Question: at which biaxial strain in the (010) plane does the maximum atomic spin moment of Co5Re3 (Pmm2) reach 1.28 μB, within 0.01 μB? Calculations with PBEsol in VASP 6.6.1 are used to answer it. Runs are available only at -2.4, -1.2, 0, +1.2 and +2.4 %.

Run 1 was made at -2.4 % and gave 1.25 μB. Too low at the extreme setting means every candidate left lies on one side of it. The next run uses -1.2 % and returns 1.28 μB. The result meets the target (1.28 μB) within tolerance. Search complete.